We asked at which pressure the lattice parameter a of Ba2CuS3 (P-6) reaches 7.05 Å, to within 0.01 Å, and answered this with PBE calculations in VASP. Only the settings 0, 1.5, 3 and 6 GPa are accessible in these calculations.

A first run at 0 GPa gives 7.25 Å. Our value is too high. We know that pressure usually shortens the lattice parameters, so the next setting to try is 1.5 GPa, and it yields 7.18 Å.

A straight line through the last two runs reaches the target at about 4.3 GPa. The nearest available setting is 3 GPa, which gives 7.12 Å. The linear estimate based on the last two runs is about 4.8 GPa. At 6 GPa, the nearest setting available, the result is 7.05 Å. That result lies within the tolerance, so the search stops after four runs.